Calculations with PBEsol in VASP 6.6.1 are used to find the biaxial strain in the (001) plane at which ScInN2 (C2/m) has a minimum direct gap of 1.25 eV. A deviation of up to 0.02 eV is accepted. Only 0, +1, +2 and +3 % are possible as settings for the runs.

The search starts at 0 %. The result is 1.40 eV.
An end setting was tried first, and the value it gave lies above the target. The remaining candidates are therefore all on one side. +1 % is next and yields 1.26 eV.
That meets the target within the tolerance, so the search finishes with two runs.